Among 10 crystals that contain tantalum, I searched for one with a Young's modulus of 391.0 GPa, within 9.0 GPa. The calculations used PET-OMAD-S in UPET, one candidate per run.

Each candidate's formation energy is known from earlier calculations, as follows:

```
candidate,formation energy (eV/atom)
HfTa3C4 (I4/mmm),-0.80
Ta2SiGe (Pmm2),-0.27
ZrTiTa2N4 (Pmm2),-1.62
TiTaCN (P3m1),-0.95
Ta5NbN6 (Pmm2),-1.36
TaAl6W (C2/m),-0.22
ZrTa2N3 (P-3m1),-1.40
TaNb3Bi2As2 (Cm),-0.22
TaMoSi2Ge2 (Cm),-0.38
Ta4BC (P4/nbm),-0.38
```

Among crystals that contain tantalum, a higher formation energy mostly goes with a lower Young's modulus. That is what earlier results show. It guided my choice here. The first candidate is TaNb3Bi2As2. Its Young's modulus comes out as 168.6 GPa. That is too low. So the next candidate has a lower formation energy: Ta5NbN6, at -1.36 eV/atom. It gives 492.4 GPa. A straight line through the last two results puts the target at a formation energy of about -1.00 eV/atom. TiTaCN comes nearest among those left, at -0.95 eV/atom. It gives 391.2 GPa. The answer is TiTaCN, at 391.2 GPa.